We seek, among 9 crystals that contain sulfur, a crystal with a band gap of 0.605 eV to within 0.050 eV. Each candidate is calculated in turn with PBEsol+D3(BJ), using SIESTA. All structures had first been relaxed with r2SCAN, and the present calculations were carried out on these relaxed structures.

Each candidate's mean atomic mass is known beforehand, as the following table shows.

```
candidate             mean atomic mass (u)
Cd4HgS5 (R3m)                        81.05
AlAgTeS (I2_12_12_1)                 73.63
Na3SbS4 (I-43m)                      39.87
AlAgTeS (Cc)                         73.63
InCdSbS (R3m)                        95.26
LaSO (Cmce)                          62.32
GaInS3 (R3c)                         56.14
AlAgTeS (P1)                         73.63
AlAgTeS (C2)                         73.63
```

Earlier results for crystals that contain sulfur show that those with a higher mean atomic mass mostly have a smaller band gap. This guides the choice among the candidates.

For the first candidate, InCdSbS, the band gap is found to be 0.000 eV. To raise the result, a crystal with a lower mean atomic mass is chosen, namely Cd4HgS5 at 81.05 u, and it yields 0.638 eV. The value lies within the tolerance, so this is the crystal the search was meant to find.